## Control of the biaxial strain in the (0001) plane to set the density of CuScO2 (R-3m)

We determine the biaxial strain in the (0001) plane at which the density of CuScO2 (R-3m) reaches 4.252 g/cm³ within 0.020 g/cm³, using rigid-ion Morse calculations in LAMMPS. Calculations are available only at the following settings: 0, +1.5, +3 and +4.5 %.

An initial run at +1.5 % gives 4.471 g/cm³. It is known that stretching a crystal usually lowers its density. As the value so far is too high, the search moves to +3 %, which gives 4.361 g/cm³.

A straight line through the last two runs reaches the target at about +4.5 %. The nearest available setting, +4.5 %, gives 4.255 g/cm³. This meets the target of 4.252 g/cm³ within tolerance, and the search stops.